Problem: for ZnAl6Hg (P4/mmm), which biaxial strain in the (110) plane brings the density to 5.28 g/cm³ within 0.02 g/cm³? Each trial is an r2SCAN calculation in VASP 6.6.1. The search is restricted to -2.4, -1.2, 0, +1.2 and +2.4 %, since no other settings can be run.

Run 1, at 0 %, gives 5.33 g/cm³. So far the result is too high, and stretching a crystal usually lowers its density. This points to +2.4 %, which gives 5.22 g/cm³.

A linear estimate gives about +1.1 %. The nearest setting that can be run is +1.2 %. It gives 5.25 g/cm³. Result: no setting found. The neighbours 0 % and +1.2 % bracket 5.28 g/cm³, both outside the tolerance, and +1.2 % comes closer, at 5.25 g/cm³. Interpolating linearly, 5.28 g/cm³ would be reached at about +0.7 %.

The table below collects each run in turn, from first to last.

| strain (%) | density (g/cm³) |
|---|---|
| 0 | 5.33 |
| 2.4 | 5.22 |
| 1.2 | 5.25 |